Sought: the biaxial strain in the (100) plane that brings the strain normal to the plane of GaInSbP (Pmm2) to 1.36 %, within 0.20 %. Each run uses PBE in GPAW 26.7.0. The choice is limited to -2.4, -1.2, +1.2 and +2.4 %, since calculations are possible at these settings and at no others.

Starting at −2.4 %, the result is 1.71 %. It is known that a crystal that is stretched in a plane usually gets thinner across it. Because the current value is too high, the next run used −1.2 % and obtained 0.78 %. The search ends without a match. The target of 1.36 % lies between the results for −2.4 % and −1.2 %, which are adjacent settings, yet both miss the tolerance. Of the two, −2.4 % comes closest with 1.71 %. Linear interpolation puts the target near −1.9 %.